**Crystals of space group R3m that contain phosphorus: a search by maximum zone-centre phonon frequency without LO shift**

The task is to find, among 10 crystals of space group R3m that contain phosphorus, a crystal whose maximum zone-centre phonon frequency without LO shift is 350.44 cm⁻¹ within 4.00 cm⁻¹. I run SevenNet-l3i5 in SevenNet for one candidate after another. Here is the bulk modulus of each candidate, as known from previous calculations.

| candidate | bulk modulus (GPa) |
|---|---|
| AlGa6As4P3 | 64.9 |
| In4BiAsP2 | 42.9 |
| In5SbAs3P | 44.9 |
| Al2Ga3As4P | 63.3 |
| Al5SbAs3P | 61.9 |
| Al4GaSb3P2 | 55.1 |
| Ga5SbAs3P | 60.2 |
| In4SbAs2P | 43.9 |
| In5As4P | 49.8 |
| Al3Ga2Sb2P3 | 62.9 |

Earlier results for crystals of space group R3m that contain phosphorus show that those with a higher bulk modulus mostly have a higher maximum zone-centre phonon frequency without LO shift. I use this to choose the next candidate.

My first calculation is for In4BiAsP2, which gives 313.51 cm⁻¹.

I need a higher value, so I go to a crystal with a higher bulk modulus. For In5As4P, with 49.8 GPa, I get 311.30 cm⁻¹.

With In5As4P I am further from the target than before, against the rule of thumb. Bulk modulus is not all that matters here, and I keep searching. Since the value is too low, I move to Ga5SbAs3P, whose bulk modulus is higher at 60.2 GPa. The result is 319.58 cm⁻¹.

Too low. The next candidate should have a higher bulk modulus, so I pick AlGa6As4P3 (64.9 GPa), which gives 351.08 cm⁻¹.

That fits 350.44 cm⁻¹ within the tolerance, and the search ends after four runs.